Among 9 crystals of space group Fm-3m, we look for a refractive index of 2.178 within 0.040, computing each candidate with PBE in the unnamed code.

Before the search starts, we list the minimum direct gap of each candidate from earlier calculations.

\begin{tabular}{lr}
\hline
candidate & minimum direct gap (eV) \\
\hline
Tl2SnCl6 & 2.45 \\
Cs2SiF6 & 6.86 \\
Rb2SnCl6 & 2.53 \\
Cs2ZrCl6 & 3.71 \\
Ba2ZnMoO6 & 2.35 \\
Ba2YNbO6 & 3.03 \\
BaSrTi2O6 & 1.81 \\
Rb2SiF6 & 6.95 \\
Na2SnCl6 & 2.32 \\
\hline
\end{tabular}

Among crystals of space group Fm-3m, a larger minimum direct gap has mostly gone together with a lower refractive index in earlier results, and the search makes use of this. We begin with Cs2SiF6 and find 1.401. Too low. Next comes Ba2YNbO6, with a smaller minimum direct gap of 3.03 eV. We obtain 2.190. The value meets the target of 2.178 within the tolerance, so this crystal is the one we want.